Finding the biaxial strain in the (110) plane that gives GaAs (zinc blende) a chosen density

For GaAs (zinc blende), we look for the biaxial strain in the (110) plane that gives a density of 5.366 g/cm³ within 0.010 g/cm³. The density is calculated with PBEsol+D3, using SIESTA 5.4.2. The available settings are -1, 0, +1 and +2 %. Values between them cannot be run.

We start at 0 %. The result is 5.288 g/cm³.

At this point the result is too low. It is known that stretching a crystal usually lowers its density. Applying this, the next setting is -1 %, and the run gives 5.364 g/cm³. The value is close enough to the target of 5.366 g/cm³, so no further run is needed.